# Search over strain along [100] under uniaxial stress for a target uniaxial stress of H5C9SClO (P-1)

Target: a uniaxial stress of 0.149 GPa for H5C9SClO (P-1), within 0.020 GPa. Parameter: strain along [100] under uniaxial stress. Method: rVV10 in the unnamed plane-wave code. Calculations are available only at the following settings: -1.5, -0.75, +0.75 and +1.5 %.

The first run, at +0.75 %, gives 0.080 GPa. The current result is too low. Since more stretching needs more tensile stress, the next run uses +1.5 %, on the side this indicates. It gives 0.158 GPa. This meets the target of 0.149 GPa within the tolerance, and the search stops here.